To find which of 11 crystals that contain gallium reached a minimum direct gap of 2.318 eV, within 0.070 eV, candidates were calculated singly with AM05 in SIESTA 5.4.2. Each candidate's mean atomic mass was already available and is listed below.

| candidate | structure | mean atomic mass (u) |
|---|---|---|
| AlGaIn2N4 | I-4 | 47.8 |
| AlGa5P6 | P3m1 | 46.8 |
| Ga2InP3 | Imm2 | 57.9 |
| Ga2InN3 | R3 | 49.4 |
| AlGa5As6 | P3m1 | 68.8 |
| AlGa2Sb3 | Cm | 88.6 |
| YScGaN3 | P3m1 | 40.9 |
| Sc2GaInO6 | P-3m1 | 37.0 |
| YGaN2 | P3m1 | 46.7 |
| Ga3AlN4 | P3m1 | 36.5 |
| AlGa5N6 | P3m1 | 38.3 |

Among crystals that contain gallium, a higher mean atomic mass had mostly gone together with a smaller minimum direct gap in earlier results. The search made use of this.

The search began with Ga2InN3, which gave 0.870 eV. The result fell short, so a crystal with a lower mean atomic mass came next. Ga3AlN4, at 36.5 u, gave 2.345 eV. This was the crystal in question, since its value lay within the tolerance of the target.